Screening crystals of space group P3m1 by minimum direct gap

Our target is a minimum direct gap of 0.49 eV, with a tolerance of 0.10 eV, somewhere among 16 crystals of space group P3m1. We calculate the candidates one by one with PBEsol in Quantum ESPRESSO 7.5.

Earlier calculations have already provided the formation energy of these candidates. They are listed here.

```json
[
  {"candidate": "Ga5In3N8", "formation energy (eV/atom)": -0.3283},
  {"candidate": "Zn3CdSe4", "formation energy (eV/atom)": -0.6154},
  {"candidate": "Al2GaN3", "formation energy (eV/atom)": -1.1807},
  {"candidate": "CaBeSeS", "formation energy (eV/atom)": -1.0617},
  {"candidate": "Al3Sb2P", "formation energy (eV/atom)": -0.2049},
  {"candidate": "BeCdNCl", "formation energy (eV/atom)": -0.3306},
  {"candidate": "Al2BN3", "formation energy (eV/atom)": -1.1460},
  {"candidate": "MgCdSeS", "formation energy (eV/atom)": -0.9359},
  {"candidate": "Al2Ga6As7P", "formation energy (eV/atom)": -0.3412},
  {"candidate": "Al2GaP3", "formation energy (eV/atom)": -0.5204},
  {"candidate": "ScInB4N6", "formation energy (eV/atom)": -0.5171},
  {"candidate": "SiGe3", "formation energy (eV/atom)": 0.0265},
  {"candidate": "Ga2BP3", "formation energy (eV/atom)": -0.1961},
  {"candidate": "AlGa5In2P8", "formation energy (eV/atom)": -0.3456},
  {"candidate": "Be2HgS3", "formation energy (eV/atom)": -0.6742},
  {"candidate": "CdSiCS", "formation energy (eV/atom)": 0.0493}
]
```

For crystals of space group P3m1, earlier results suggest that the minimum direct gap is mostly smaller when the formation energy is higher. The choice of candidates follows this trend.

The search begins with Al3Sb2P, whose minimum direct gap is 0.26 eV.

Since the value is too low, we pick Ga5In3N8, whose formation energy is lower at -0.3283 eV/atom. The calculation gives 0.17 eV.

The result for Ga5In3N8 moved away from the target, against the rule of thumb, so the formation energy is not all that counts. The search goes on. Since the value is too low, we pick Al2GaP3, whose formation energy is lower at -0.5204 eV/atom. The calculation gives 2.02 eV.

From a straight line through the last two points, the target should lie near a formation energy of -0.3615 eV/atom. Among the remaining candidates, AlGa5In2P8 (-0.3456 eV/atom) is closest, and it yields 0.67 eV.

A straight line through the last two results puts the target at a formation energy of about -0.3223 eV/atom. Of the candidates left, BeCdNCl comes nearest (-0.3306 eV/atom), and it gives 0.46 eV.

That settles it after five runs: this crystal is the one we were looking for.